**Looking through crystals of space group I4/mmm for a set value of mean nearest-neighbour distance**

The question: which of 14 crystals of space group I4/mmm has a mean nearest-neighbour distance of 2.1219 Å, within 0.0300 Å? We calculate the mean nearest-neighbour distance with MACE-MPA-0 in MACE, one candidate at a time.

For each candidate we already know the mean atomic mass, shown in the table below.

```
candidate      mean atomic mass (u)
Cs2InAuBr6                    105.7
Ca4TaNbAl2O12                  34.0
SrAg2Si2                       71.9
Zn2CdO3                        48.5
Hf4VC5                         82.5
Fe2NiPt                        91.4
NbPd3                         103.0
Sc2AlInN4                      36.0
Ba2PbO4                        78.0
HfGa2Co2                       87.2
Nd2CoO4                        58.8
Fe2CoNi2                       57.6
Zr3Hf2N5                       70.1
Fe2Ni                          56.8
```

For crystals of space group I4/mmm, earlier results suggest a simple rule: a higher mean atomic mass mostly means a larger mean nearest-neighbour distance. We follow it here.

Starting with Fe2NiPt, we get 2.6259 Å.

That is too high, so next we take a crystal with a lower mean atomic mass: Zn2CdO3, whose mean atomic mass is 48.5 u. It gives 2.1330 Å.

That matches 2.1219 Å within the tolerance, so this crystal is our answer.